## Screening crystals of space group P3m1 by their maximum zone-centre phonon frequency without LO shift

We wish to identify which of 12 crystals of space group P3m1 comes within 8.0 cm⁻¹ of a maximum zone-centre phonon frequency without LO shift of 404.7 cm⁻¹. Each candidate is calculated separately in LAMMPS 22 Jul 2025 with Stillinger-Weber. The table below gives the mean atomic mass of each candidate, which is known in advance.

| candidate | mean atomic mass (u) |
|---|---|
| Zn8Se3S5 | 57.5 |
| Zn3CdTeS3 | 66.5 |
| Zn2HgTe2S | 103.1 |
| Zn2Cd3HgS6 | 71.7 |
| Cd3HgS4 | 83.3 |
| Zn5HgTe5Se | 103.7 |
| Zn4Hg4SeS7 | 85.5 |
| Zn5HgTe5S | 99.8 |
| Cd2Hg2Te3Se | 136.0 |
| ZnCd7Te8 | 117.1 |
| Zn3CdS4 | 54.6 |
| CdHg2Se3 | 125.1 |

Among crystals of space group P3m1, a higher mean atomic mass has mostly gone together with a lower maximum zone-centre phonon frequency without LO shift in earlier results. This helps us decide which candidate to try next. Our starting candidate is Zn4Hg4SeS7, whose maximum zone-centre phonon frequency without LO shift is found to be 448.4 cm⁻¹. Because this is too high, the next run is for Zn2HgTe2S, a crystal with a higher mean atomic mass (103.1 u). It yields 402.4 cm⁻¹. Since the value lies within the tolerance, this is the crystal we set out to find. In total the search required two runs.